**Which of the films that contain copper reaches a given surface energy**

The runs below search 11 films that contain copper for one whose surface energy is 1.307 J/m², allowing 0.040 J/m² either way. Each run covers one candidate and uses MACE-MPA-0+D3(BJ) in MACE. Earlier calculations give the mean nearest-neighbour distance for every candidate, as shown in the following table.

```
candidate         crystal structure   film  mean nearest-neighbour distance (Å)
Cu2O(111)                     Pn-3m  7.3 Å                                 1.85
CuRhO2(10-10)                  R-3m  4.5 Å                                 1.84
ScAlCu2O4(010)                 C2/m  4.5 Å                                 1.85
AlInCu2O4(10-10)              P-3m1  8.0 Å                                 1.89
ScInCu2O4(010)                 C2/m  8.1 Å                                 1.90
InCuO2(11-20)                  R-3m  5.0 Å                                 1.90
InCuSeS(010)                     Cc  4.1 Å                                 2.34
CuBiSeO(100)                 P4/nmm  4.0 Å                                 2.26
LaCuO2(10-10)                  R-3m  7.8 Å                                 1.90
RbKCu2O4(010)                  Amm2  9.4 Å                                 2.05
LaCuSO(100)                  P4/nmm  4.0 Å                                 2.27
```

Among films that contain copper, earlier results suggest that the surface energy mostly falls as the mean nearest-neighbour distance rises. The search uses this to choose the next candidate.

The search starts with InCuO2(11-20), whose surface energy turns out to be 1.159 J/m². The last result is too low, so a crystal with a smaller mean nearest-neighbour distance is next: CuRhO2(10-10), whose mean nearest-neighbour distance is 1.84 Å. It gives 1.317 J/m². This crystal fits the search, and no further candidates are needed.